Using r2SCAN in VASP, we search for the pressure at which NiPdSiGe (Pm) has a lattice parameter c of 11.75 Å, to within 0.01 Å. Calculations are available only at 0, 3, 6 and 9 GPa.

The calculation at 0 GPa, the starting point, gives 11.96 Å. The value so far is too high. Since pressure usually shortens the lattice parameters, the next run used 6 GPa, which gave 11.81 Å. Drawing a straight line through the last two results gives about 8.4 GPa for the target. At 9 GPa, the nearest setting available, the result is 11.75 Å. With this, the search for 11.75 Å is complete after three runs.